**A crystal with a chosen band gap among crystals of three elements**

Among 10 crystals of three elements, which one has a band gap of 1.81 eV to within 0.10 eV? I find out by calculating candidates one by one with r2SCAN+D3(BJ), in VASP. The structures used here had been relaxed beforehand with r2SCAN, not with the method of the calculations themselves.

The table below gives the known mean atomic mass of all candidates.

| candidate | mean atomic mass (u) |
|---|---|
| Al2AsP (Cm) | 40.0 |
| LuBO3 (R-3c) | 46.8 |
| Mg3Cu3As4 (P-43m) | 56.3 |
| Zn3CdSe4 (Pmm2) | 78.1 |
| Zn5PbTe6 (P3m1) | 108.3 |
| GePb3C2 (P6_3mc) | 119.7 |
| Ga3AlN4 (Cm) | 36.5 |
| K2CuF4 (P2_1/c) | 31.1 |
| Li2CuF4 (P2_1/c) | 21.9 |
| Na2CuF4 (P2_1/c) | 26.5 |

I choose candidates with the help of earlier results for crystals of three elements: in these, the mean atomic mass and the band gap mostly move in opposite directions, so a higher mean atomic mass points to a smaller band gap.

For Zn5PbTe6, the first candidate, the result is 0.73 eV. That is too low, so I turn to a crystal with a lower mean atomic mass: Zn3CdSe4, whose mean atomic mass is 78.1 u. It gives 1.53 eV. From the last two results, a straight line points to a mean atomic mass of about 67.5 u. I take Mg3Cu3As4, whose mean atomic mass of 56.3 u is the closest remaining, and get 0.00 eV. This goes against the rule: Mg3Cu3As4 lies further from the target than before. So mean atomic mass alone does not settle the matter, and I continue. To bring the value up I take Li2CuF4, whose mean atomic mass of 21.9 u is lower. It yields 1.81 eV. This crystal meets the target of 1.81 eV, so the search ends here.